This brief searches 8 crystals with the cubic perovskite structure for one whose band gap is 4.939 eV, to within 0.090 eV. Each candidate is calculated in turn with HSE06, using VASP. The table lists the formation energy of each candidate, taken from earlier calculations.

```
candidate  formation energy (eV/atom)
NaCdF3                        -2.3619
SiPbO3                        -1.8349
TlPbBr3                       -0.9485
LuGaO3                        -2.4778
LaGaO3                        -2.7968
LaAlO3                        -3.4955
RbCdF3                        -2.5610
BaSnO3                        -2.3035
```

For crystals with the cubic perovskite structure, earlier results suggest that the formation energy and the band gap tend to move in opposite directions. Candidates with a higher formation energy are therefore expected to have a smaller band gap.

Calculating LaGaO3 first gives a band gap of 4.751 eV.

The result lies below the target. The next candidate therefore has a lower formation energy: LaAlO3, at -3.4955 eV/atom, which gives 4.896 eV.

This crystal meets the target within the tolerance, which ends the search after two runs.